I used SCAN in VASP to find which of 8 crystals that contain selenium reaches an elastic constant C12 of 50 GPa. The tolerance was 2 GPa, and each run covered one candidate.

The mean nearest-neighbour distance of every candidate is already known from earlier calculations. I have listed them below.

| candidate | mean nearest-neighbour distance (Å) |
|---|---|
| InSe (rock salt) | 2.9293 |
| PbSe (rock salt) | 3.0749 |
| HgSe (zinc blende) | 2.6643 |
| CdSe (wurtzite) | 2.6494 |
| SnSe (rock salt) | 3.0007 |
| Ba3SeS2 (P-6m2) | 3.2209 |
| ZnSe (zinc blende) | 2.4430 |
| SnPb3Te3Se (P4/mmm) | 3.1350 |

Earlier results for crystals that contain selenium show that those with a larger mean nearest-neighbour distance mostly have a lower elastic constant C12. I used that to choose among the candidates.

1. The first candidate is Ba3SeS2. Its elastic constant C12 comes out as 32 GPa.
2. The value is too low. Next came SnPb3Te3Se, with a smaller mean nearest-neighbour distance of 3.1350 Å. That gives 50 GPa.

This is the one. The search among the crystals stops here.